Which biaxial strain in the (001) plane gives HfNbC2 (P4/mmm) the wanted minimum optical phonon frequency

Search over the biaxial strain in the (001) plane for HfNbC2 (P4/mmm), target minimum optical phonon frequency 176.57 cm⁻¹, tolerance 1.00 cm⁻¹. Method PET-OMat-S, program UPET. Only the following settings are open for runs: 0, +1.5, +3 and +4.5 %.

Initial setting +1.5 %. Result: 179.25 cm⁻¹. With the value too high and only one run so far, the next run is at 0 %. It gives 185.21 cm⁻¹.

Moving the other way, to +3 %, gives 172.04 cm⁻¹. The target 176.57 cm⁻¹ falls between the results of the neighbouring settings +1.5 % and +3 %. Neither is within tolerance. Best available: +1.5 %, 179.25 cm⁻¹. By linear interpolation the target would be reached near +2.1 %.